**Picking a crystal by its ionisation energy from films that contain fluorine**

We look for an ionisation energy of 8.329 eV, within 0.100 eV, among 10 films that contain fluorine, calculating one candidate at a time with PBE in CP2K. Before these calculations, the structures had been relaxed with a different method, r2SCAN.

Each candidate's band gap is known from earlier calculations and is shown below.

```
candidate       crystal structure    film  band gap (eV)
K2SiF6(110)                 Fm-3m  11.4 Å            6.9
K2TiF6(10-10)               P-3m1  19.8 Å            4.9
NaBF4(001)                   Cmcm   6.9 Å            7.8
KSrCO3F(11-20)              P-6m2   7.8 Å            3.5
BaClF(100)                 P4/nmm   4.3 Å            5.5
Li2VO2F(110)                 C2/m   7.9 Å            0.5
Rb2SiF6(110)                Fm-3m  12.2 Å            6.6
LiF(110)                rock salt  10.1 Å            6.2
Li2TiF6(001)             P4_2/mnm  13.6 Å            4.6
BaSrF4(100)                P4/nmm   4.2 Å            5.8
```

In earlier results for films that contain fluorine, the ionisation energy mostly rises with the band gap, so a larger band gap points to a higher ionisation energy. This guides our choice. Starting with LiF(110), we get an ionisation energy of 7.129 eV. This lies below the target. A crystal with a larger band gap comes next, namely NaBF4(001) (7.8 eV), and the result is 9.226 eV. A linear estimate from the last two results points to a band gap near 7.1 eV. The closest remaining candidate is K2SiF6(110), at 6.9 eV, which gives 8.337 eV. This is the crystal we were looking for.